Here the question is which of 13 crystals that contain lithium reaches an effective hole mass of 0.90 mₑ, within 0.06 mₑ. The candidates are calculated with vdW-DF-cx in SIESTA 5.4.2, one at a time.

Each candidate's band gap has been calculated before, and the values are summarised below.

```
candidate   structure  band gap (eV)
LiLa4CuO8        Cmmm          0.582
Li4Si2PN3        Amm2          0.505
LiNbO2       P6_3/mmc          1.654
Li2ZrWO6           R3          3.076
Li4SiPCN3        Amm2          1.153
Li4AgI5        I4/mmm          1.524
LiNbO3            R-3          3.842
NaLiTaNbO6         R3          3.024
LiLa4AuO8        Cmmm          1.353
LiNbCl6           R-3          1.933
Li4HI3          Pm-3m          3.327
Li2TiWO6           R3          2.824
LiTiAlPd        F-43m          0.782
```

The choice is guided by earlier results for crystals that contain lithium. In these, a larger band gap mostly comes with a larger effective hole mass.

First we calculate NaLiTaNbO6 and obtain 2.31 mₑ.

This is above the target. A smaller band gap should help. Li4Si2PN3 has a band gap of 0.505 eV, and its result is 0.92 mₑ.

That is close enough to 0.90 mₑ, and the search ends with this crystal.